Searching crystals of three elements for a chosen minimum direct gap

One by one, 14 crystals of three elements are calculated with PBEsol in VASP, with the goal of finding a minimum direct gap of 1.86 eV within 0.10 eV. Each candidate's formation energy is known from earlier calculations. These values are shown below.

| candidate | structure | formation energy (eV/atom) |
|---|---|---|
| Zr5SiN8 | F-43m | -1.479 |
| B6PN5 | Cm | -0.880 |
| Mg4Ga2O7 | P6_3/mmc | -2.400 |
| NaBiSe2 | R-3m | -0.726 |
| InBiS2 | P3m1 | -0.136 |
| AlInO3 | R32 | -2.320 |
| NaCu7O4 | P2/m | -0.524 |
| K4HgP2 | R-3m | -0.369 |
| KFeS2 | C2/c | -0.851 |
| Ga5InAs6 | R3 | -0.276 |
| Cd3Se2S | Cm | -0.574 |
| ZnPbS2 | P-4m2 | -0.458 |
| K2HgF4 | I4/mmm | -2.161 |
| Mg3TeO6 | R-3 | -2.246 |

Earlier results give a useful pointer here: among crystals of three elements, those with a higher formation energy tend, in most cases, to have a smaller minimum direct gap. The search starts with K2HgF4, whose minimum direct gap is found to be 3.34 eV. Being above the target, this result leads us to B6PN5, which has a higher formation energy of -0.880 eV/atom. The calculation returns 1.92 eV. This crystal is therefore the one being looked for, and the search stops.